**ZrTiSiGe (Pm): choosing the pressure to reach a target lattice parameter b**

For ZrTiSiGe (Pm), we search for the pressure that brings the lattice parameter b to 3.6639 Å within 0.0030 Å. Each run is a MACE-MPA-0 calculation in MACE 0.3.16. The choice is limited to 0, 3, 6, 9 and 12 GPa. Runs at other settings are not possible.

A first run at 12 GPa yields 3.6505 Å.

The result so far is too low, and pressure usually shortens the lattice parameters. On that basis the search continues with 9 GPa, which returns 3.6647 Å.

That is close enough to the target of 3.6639 Å, and the search stops after two runs.

Interpolation between the runs puts exactly 3.6639 Å at roughly 9.17 GPa.